The in-plane stress of TiWO4 (Pmn2_1) should come to -5.1 GPa, give or take 0.5 GPa. We vary the biaxial strain in the (001) plane and compute the in-plane stress with PET-OMAD-S in UPET. The available settings are -2, -1, +1 and +2 %. No other settings can be run.

Starting at +2 % yields 5.4 GPa. So far the result is too high. We know that more stretching needs more tensile stress. This points to +1 %, which gives 2.9 GPa. From the last two runs, a straight line hits the target at roughly -2.2 %. At -2 %, the closest setting, the result is -5.1 GPa. This is within the tolerance, so the search ends.

All runs described above are listed here in order.

```
strain (%)  in-plane stress (GPa)
2                             5.4
1                             2.9
-2                           -5.1
```